Crystals that contain lithium: screening by band gap

The aim is to find which of 10 crystals that contain lithium has a band gap of 5.16 eV, within 0.10 eV. The band gap is calculated for one candidate at a time with RPBE in GPAW 26.7.0. Before these calculations, the structures had been relaxed with PBE.

Known values of the mean atomic mass for all candidates are given in the table.

```json
[
  {"candidate": "NaLiAg8Cl10", "structure": "P-1", "mean atomic mass (u)": 62},
  {"candidate": "LiAgPdO2", "structure": "Imm2", "mean atomic mass (u)": 51},
  {"candidate": "Li2TiWO6", "structure": "R3", "mean atomic mass (u)": 34},
  {"candidate": "Na4Li2MnCl8", "structure": "I4/mmm", "mean atomic mass (u)": 30},
  {"candidate": "LiPt", "structure": "WC type", "mean atomic mass (u)": 101},
  {"candidate": "Li6I3N", "structure": "I4/m", "mean atomic mass (u)": 44},
  {"candidate": "Li2V3MnO8", "structure": "R3m", "mean atomic mass (u)": 25},
  {"candidate": "Li2IrOsO6", "structure": "R-3", "mean atomic mass (u)": 49},
  {"candidate": "Li2CuSb", "structure": "F-43m", "mean atomic mass (u)": 50},
  {"candidate": "Li2CO3", "structure": "C2/c", "mean atomic mass (u)": 12}
]
```

The choice was guided by a trend found in earlier results for crystals that contain lithium: where the mean atomic mass is higher, the band gap is mostly smaller. Li6I3N is calculated first and gives 2.58 eV. The result lies below the target, so Li2CO3, whose mean atomic mass is lower at 12 u, is calculated next. It yields 5.20 eV. The target is met by Li2CO3, at 5.20 eV, after two runs.